# Screening crystals of four elements by band gap

The task: find one of 13 crystals of four elements whose band gap is 0.921 eV, within 0.200 eV. We calculate candidates one by one with LDA in CP2K. The geometries are those relaxed with PBEsol, not with the method used for the values. We already know the mean atomic mass for each candidate:

| candidate | mean atomic mass (u) |
|---|---|
| ScZnInO4 (R3m) | 41 |
| Al2In2SbAs5 (R3m) | 78 |
| Ca3Ag3AsP2 (P-62c) | 65 |
| MnCdTeSe (Cm) | 93 |
| CoNiSiGe (P2_1) | 55 |
| Cs4MoPbCl12 (R-3m) | 70 |
| NaH2ClO (Cmcm) | 15 |
| Al2InB2N5 (R3m) | 26 |
| Y2ScAlO6 (R-3) | 35 |
| ScMn2InO6 (P-3m1) | 37 |
| MgZn3Cd2O6 (Cm) | 45 |
| CdCoNiGe (P4mm) | 76 |
| Al2GaInN4 (P3m1) | 37 |

Among crystals of four elements, a higher mean atomic mass mostly goes with a smaller band gap, as earlier results show. This guides our next pick.

First we calculate ScMn2InO6. We get 0.000 eV. Too low. Al2InB2N5 has a lower mean atomic mass, 26 u. Its result is 1.020 eV. This crystal meets the target. No further calculation is needed.